## Worked example: searching crystals that contain strontium for a given effective electron mass

The task is to find, among 12 crystals that contain strontium, a crystal whose effective electron mass is 0.094 mₑ within 0.020 mₑ. Each candidate is computed in turn with r2SCAN+D3(BJ) in VASP 6.6.1.

Here are the candidates together with their minimum direct gap, taken from earlier calculations.

<table>
<tr><th>candidate</th><th>minimum direct gap (eV)</th></tr>
<tr><td>SrSe (rock salt)</td><td>3.205</td></tr>
<tr><td>CsSrF3 (cubic perovskite)</td><td>7.181</td></tr>
<tr><td>SrSnO3 (I4/mcm)</td><td>2.593</td></tr>
<tr><td>KSrIn3P4 (P-43m)</td><td>0.665</td></tr>
<tr><td>SrPbBr4 (P4/nmm)</td><td>3.296</td></tr>
<tr><td>SrCaBr4 (P4/nmm)</td><td>4.163</td></tr>
<tr><td>K2SrH2Br2 (P4/mmm)</td><td>3.409</td></tr>
<tr><td>SrSnBr4 (P4/nmm)</td><td>3.180</td></tr>
<tr><td>SrPbH4 (P4/nmm)</td><td>1.009</td></tr>
<tr><td>SrO (P4/nmm)</td><td>4.243</td></tr>
<tr><td>Sr2AuP (Heusler)</td><td>1.251</td></tr>
<tr><td>NaSrIn3P4 (P-43m)</td><td>0.716</td></tr>
</table>

Among crystals that contain strontium, earlier results show that the effective electron mass is mostly larger where the minimum direct gap is larger. This rule guides the search. A first calculation on SrSnBr4 returns 0.583 mₑ. To bring the value down, KSrIn3P4 is calculated (minimum direct gap 0.665 eV, smaller): 0.100 mₑ. The search ends with KSrIn3P4 at 0.100 mₑ, after two runs.